We want the biaxial strain in the (001) plane at which WB4 (Immm) has a density of 9.16 g/cm³, to within 0.02 g/cm³. The runs below use PBEsol in VASP 6.6.1. Only the settings -1.5, -0.75, 0, +0.75 and +1.5 % can be used here, so any value in between has to be judged from these runs.

The first run, at 0 %, gives 8.90 g/cm³.

At this point the result is too low. It is known that stretching a crystal usually lowers its density. Following that, the next run uses -1.5 %, and the value there is 9.15 g/cm³. That result is close enough to the target, and the search ends.